Search among crystals that contain palladium for a given maximum zone-centre phonon frequency without LO shift

Target: a maximum zone-centre phonon frequency without LO shift of 347.44 cm⁻¹, within 8.00 cm⁻¹, among 14 crystals that contain palladium. Each candidate is calculated in turn with PET-OMat-S in UPET 0.3.1.

Earlier calculations give the mean nearest-neighbour distance of each candidate, listed below.

| candidate | structure | mean nearest-neighbour distance (Å) |
|---|---|---|
| AlFeCo3Pd3 | P-4m2 | 2.5987 |
| Ni2PdRu2Si10 | R3m | 2.3891 |
| TiFePd | Imma | 2.5865 |
| InPd2Sb | P4/mmm | 2.9079 |
| In3Ni2Pd | Cmmm | 2.6869 |
| NiPdTeSe | P3m1 | 2.6139 |
| AlFeNi3Pd3 | P-4m2 | 2.6018 |
| Ta2PdO6 | P4_2/mnm | 2.0192 |
| Co2Pd | CdI2 type | 2.4927 |
| NiPdSi2 | P4mm | 2.3841 |
| Zn3Pd3GeSn | Pm | 2.7067 |
| CoNiPdRu | Pmmm | 2.5776 |
| LiMgAuPd | F-43m | 2.7658 |
| CoNi2Pd | I-4m2 | 2.5682 |

The choice is guided by earlier results for crystals that contain palladium: where the mean nearest-neighbour distance is larger, the maximum zone-centre phonon frequency without LO shift is mostly lower.

1. The maximum zone-centre phonon frequency without LO shift of CoNi2Pd, the first candidate, comes out as 250.73 cm⁻¹.
2. Too low, so we move to a smaller mean nearest-neighbour distance: Co2Pd, with 2.4927 Å, gives 281.61 cm⁻¹.
3. Linear estimation from the last two results suggests a mean nearest-neighbour distance near 2.3317 Å. Among the remaining crystals, NiPdSi2 with 2.3841 Å is closest and gives 373.71 cm⁻¹.
4. A straight line through the last two results puts the target at a mean nearest-neighbour distance of about 2.4151 Å. Of those left, Ni2PdRu2Si10 comes nearest (2.3891 Å) and gives 350.78 cm⁻¹.

The result meets the target of 347.44 cm⁻¹ within tolerance, and the search ends with this crystal after four runs.